### A screen of films with (11-20) faces that contain sulfur by ionisation energy

Using r2SCAN in the unnamed code, we calculate the ionisation energy of 9 films with (11-20) faces that contain sulfur one by one until one reaches 5.1 eV, within 0.1 eV.

The table below lists the mean nearest-neighbour distance of each candidate, taken from earlier calculations.

| candidate | crystal structure | film | mean nearest-neighbour distance (Å) |
|---|---|---|---|
| Mg4Se3S(11-20) | P-6m2 | 11.1 Å | 2.5271 |
| KYS2(11-20) | R-3m | 10.1 Å | 2.7880 |
| MgZn4SeS4(11-20) | R3m | 3.9 Å | 2.2639 |
| Hg5Te2S3(11-20) | R3m | 6.6 Å | 2.5650 |
| Hg2SeS(11-20) | P3m1 | 6.4 Å | 2.5380 |
| GaInS3(11-20) | R3c | 9.5 Å | 2.3149 |
| ZnS(11-20) | wurtzite | 3.8 Å | 2.2441 |
| Cd5TeSeS3(11-20) | R3m | 8.5 Å | 2.5422 |
| SnPbTeS(11-20) | R3m | 4.4 Å | 2.7247 |

For films with (11-20) faces that contain sulfur, previous results suggest a simple guide: where the mean nearest-neighbour distance is larger, the ionisation energy is mostly lower. The candidates are picked with this in mind.

The first calculation, for MgZn4SeS4(11-20), gives an ionisation energy of 6.2 eV. That is too high, so the next candidate has a larger mean nearest-neighbour distance: Cd5TeSeS3(11-20), with 2.5422 Å. It gives 5.9 eV. Since the result lies above the target, we turn to a crystal with a larger mean nearest-neighbour distance. This is SnPbTeS(11-20), at 2.7247 Å, and it gives 4.8 eV. Because this is too low, we try Hg5Te2S3(11-20), which has a smaller mean nearest-neighbour distance (2.5650 Å), and obtain 5.6 eV. After four runs, the search ends without a match. The results so far and the rule that guided the search place the wanted crystal at a mean nearest-neighbour distance between 2.5650 Å and 2.7247 Å, yet none of the untried candidates falls in that range. The closest result was that of SnPbTeS(11-20), at 4.8 eV.